## Which biaxial strain in the (0001) plane gives Ba2LaSbO6 (R-3) the wanted birefringence

The aim is the biaxial strain in the (0001) plane at which the birefringence of Ba2LaSbO6 (R-3) comes to -0.017, within 0.001. The runs use PBEsol in VASP. No setting other than -1.5, -1, -0.5 and 0 % can be run.

The first run, at 0 %, gives -0.029.

Since the first run sat at the edge of the available settings and fell short of the target, the search can move in one direction only. -0.5 % comes next and yields -0.026.

The step helped but did not reach the target. A run further on, at -1 %, yields -0.022.

By a linear estimate the target lies at about -1.62 %. The run at -1.5 %, the nearest setting, gives -0.017.

This is within the tolerance, so the search ends.